I looked for the biaxial strain in the (001) plane at which Ba2TiSnO6 (P4/mmm) has a density of 6.48 g/cm³, within 0.01 g/cm³. The runs used CHGNet 0.3.0 in the chgnet package. We can only run it at -1.5, -1, -0.5 and 0 %.

At 0 %, the result was 6.40 g/cm³. The value so far is too low. We know that stretching a crystal usually lowers its density. So I tried -0.5 % next. It gives 6.44 g/cm³. A straight line through the last two runs reaches the target at about -1.00 %. The nearest available setting is -1 %. It gave 6.48 g/cm³. This lies within the tolerance of the target. The search took three runs.

All runs are in the table below, first to last.

```
strain (%)  density (g/cm³)
0                      6.40
-0.5                   6.44
-1                     6.48
```